**Pressure as a control on the mean nearest-neighbour distance of TiN (rock salt)**

The task: find the pressure at which TiN (rock salt) has a mean nearest-neighbour distance of 2.1150 Å, within 0.0007 Å. We calculate with PBE in CP2K 2026.2. We treat the settings as a discrete list: 0, 1.5, 3, 4.5 and 6 GPa. A run at any value outside this list is not possible.

A first calculation at 1.5 GPa gives 2.1222 Å.

So far the result is too high. We know that pressure usually brings the atoms closer together. This points us to 3 GPa, and the run there gives 2.1185 Å.

A linear estimate from the last two runs points to about 4.4 GPa. We run at 4.5 GPa, the closest setting we have, and get 2.1149 Å.

The run at 4.5 GPa yields 2.1149 Å and so meets the target of 2.1150 Å.

Here are all the runs from this section, in the order we carried them out.

| pressure (GPa) | mean nearest-neighbour distance (Å) |
|---|---|
| 1.5 | 2.1222 |
| 3 | 2.1185 |
| 4.5 | 2.1149 |